### A search over pressure for a chosen band gap of ScAlGa2N4 (P3m1)

For ScAlGa2N4 (P3m1), the question was at which pressure its band gap would equal 3.076 eV, to within 0.030 eV. Runs with r2SCAN in GPAW were made to answer it. Before these calculations, the structures had been relaxed using PBE. Runs were possible at 0, 4, 8 and 16 GPa and at no intermediate or further settings.

At 0 GPa, the first run gave 2.895 eV. Since the first run was at the limit of the range and gave too low a value, every remaining candidate lay on one side of it. The following run used 4 GPa and returned 3.063 eV. Since this fell within the tolerance, the search stopped after two runs.